Among 8 crystals that contain tin, one with an effective electron mass of 0.58 mₑ, within 0.02 mₑ, was searched for by calculating candidates one by one with rev-vdW-DF2 in Quantum ESPRESSO 7.5.

Below, the candidates are listed together with their band gap, taken from earlier calculations.

| candidate | structure | band gap (eV) |
|---|---|---|
| Ge2Sn2TeS3 | Pm | 0.39 |
| Ge3SnI8 | P-6m2 | 1.17 |
| ZrSnF6 | P2/c | 4.10 |
| Ge4Sn4Te2Se5S | Pm | 0.56 |
| GeSnS2 | Cc | 1.03 |
| CdSnIBr3 | Cm | 1.94 |
| MgZn2SnO4 | Cm | 0.94 |
| Ge5Sn3TeSe7 | Pm | 0.55 |

In earlier results for crystals that contain tin, those with a larger band gap were mostly found to have a larger effective electron mass, and the candidates were selected accordingly.

The first candidate, MgZn2SnO4, gives an effective electron mass of 0.24 mₑ. The result falls short of the target. Moving to a larger band gap, we calculated Ge3SnI8 (1.17 eV) and obtained 0.74 mₑ. Following the linear estimate of about 1.10 eV for the band gap, the next candidate was GeSnS2 (1.03 eV), which yields 0.25 mₑ. With the results in hand and the search rule applied, the wanted crystal is expected to have a band gap between 1.03 eV and 1.17 eV. Among the candidates not yet tried, none lies in that range, and the search therefore ends here. The closest value was found for Ge3SnI8, namely 0.74 mₑ.